## Searching crystals of space group P4/mmm for a target mean nearest-neighbour distance

The task: find one of 14 crystals of space group P4/mmm whose mean nearest-neighbour distance is 1.99 Å, within 0.03 Å. We calculate candidates one by one with AM05 in VASP 6.6.1. We already know the mean atomic mass for each candidate:

| candidate | mean atomic mass (u) |
|---|---|
| Ca2ZrTaO6 | 44.8 |
| TiTaPb2O6 | 73.9 |
| Ba2ZrTaO6 | 64.3 |
| ZnCdO2 | 52.4 |
| LiZr2AsO6 | 36.0 |
| Y3Zn2Au | 99.1 |
| NaLiSc2Se4 | 54.5 |
| HfTaCN | 96.4 |
| Ba2TiTaO6 | 59.9 |
| MgAlNi6C2 | 42.7 |
| ScAl2InN4 | 33.7 |
| ScGaN2 | 35.7 |
| Sr2ZrTaO6 | 54.3 |
| Li2TiMoO6 | 25.4 |

Among crystals of space group P4/mmm, a higher mean atomic mass mostly goes with a larger mean nearest-neighbour distance, as earlier results show. This guides our next pick.

TiTaPb2O6 goes first. It gives 2.13 Å.

We need a lower value, so we move to a lower mean atomic mass. Ba2TiTaO6 has 59.9 u and gives 2.16 Å.

The rule of thumb fails for Ba2TiTaO6. Its value moves the wrong way. The mean atomic mass explains only part of the trend. The search continues. We need a lower value, so we move to a lower mean atomic mass. Ca2ZrTaO6 has 44.8 u and gives 2.17 Å.

Ca2ZrTaO6 breaks the rule of thumb. Its result moves away from the target. The mean atomic mass alone does not decide. We continue. We need a lower value, so we move to a lower mean atomic mass. ScAl2InN4 has 33.7 u and gives 2.14 Å.

Above the target. Next comes Li2TiMoO6, with a lower mean atomic mass of 25.4 u. It gives 1.98 Å.

So this crystal is the one we want. The search ends.